Finding the pressure that gives As2Te2O (P4/nmm) a target volume per atom

The aim is to find the pressure at which As2Te2O (P4/nmm) has a volume per atom of 20.621 Å³ (tolerance 0.090 Å³). Calculations were run with PBE+D3(BJ) in VASP 6.6.1. The available settings are limited to 0, 2, 4 and 6 GPa.

Run 1 is at 0 GPa and gives 21.892 Å³.

The current value is too high, and pressure lowers the volume per atom. The search therefore continued with 4 GPa, which produced 20.652 Å³. The value is accepted, being within the tolerance, and the search ends.